# Tuning the minimum direct gap of MgZn2Te3 (Imm2) through the biaxial strain in the (001) plane

Which biaxial strain in the (001) plane brings the minimum direct gap of MgZn2Te3 (Imm2) to 1.29 eV, give or take 0.01 eV? The answer comes from PBEsol calculations in the unnamed code. No values are stored for settings other than 0, +1, +2 and +3 %.

Starting at 0 % gives a value of 1.52 eV.
Starting from an end of the range produced a value that was too high, so all remaining candidates lie on one side. Next in line is +1 %, with a result of 1.45 eV.
Drawing a straight line through the last two results puts the target near +3.3 %. The closest setting on offer, +3 %, gives 1.29 eV.
That result is close enough to 1.29 eV, and the search stops after three runs.